We search 8 crystals that contain nitrogen for a band gap of 1.82 eV, within 0.10 eV. Each candidate is calculated in turn with r2SCAN+rVV10 in VASP 6.6.1. The geometries used here come from a prior PBEsol relaxation. For each candidate, the mean atomic mass is known in advance. The values are:

| candidate | mean atomic mass (u) |
|---|---|
| BN (wurtzite) | 12.41 |
| ScAl2GaN4 (Cm) | 28.08 |
| YSc3InN5 (Cmcm) | 40.86 |
| Sc2AlGa3P3N3 (Cm) | 38.42 |
| B4P3N (Cm) | 18.77 |
| GaBSbN (Pmm2) | 54.08 |
| VMoN2 (P4/mmm) | 43.73 |
| Ta2NbN3 (P-6) | 82.80 |

Among crystals that contain nitrogen, earlier results link a higher mean atomic mass to a smaller band gap in most cases. We use this to choose.

Ta2NbN3 is calculated first. The band gap is 0.00 eV.

Too low. Next is GaBSbN, whose mean atomic mass is lower at 54.08 u. The result is 0.00 eV.

To bring the value up, a crystal with a lower mean atomic mass is chosen. This is Sc2AlGa3P3N3 (38.42 u), which gives 1.67 eV.

This is too low. A crystal with a lower mean atomic mass is next: ScAl2GaN4, with 28.08 u. It gives 3.53 eV.

Result: none found. The search rule and the data collected place the mean atomic mass of the wanted crystal between 28.08 u and 38.42 u. Every candidate not yet tried lies outside this range. The closest value was Sc2AlGa3P3N3's, at 1.67 eV.